## AlInSbN (P3m1): mean nearest-neighbour distance against shear strain between [11-20] and [1-100]

Aim: find the shear strain between [11-20] and [1-100] at which AlInSbN (P3m1) has a mean nearest-neighbour distance of 2.1531 Å (tolerance 0.0005 Å). Method: PBEsol, run in VASP. Only 0, +1.5, +3 and +4.5 % can be run, and nothing else is available.

The first calculation, at 0 %, comes out at 2.1566 Å. An end setting was used first and its value is too high. Only one side is left to search, and +1.5 % comes next, with 2.1529 Å.

This is close enough to 2.1531 Å, so the search ends here, after two runs. The runs, interpolated, would give exactly 2.1531 Å at about +1.42 %.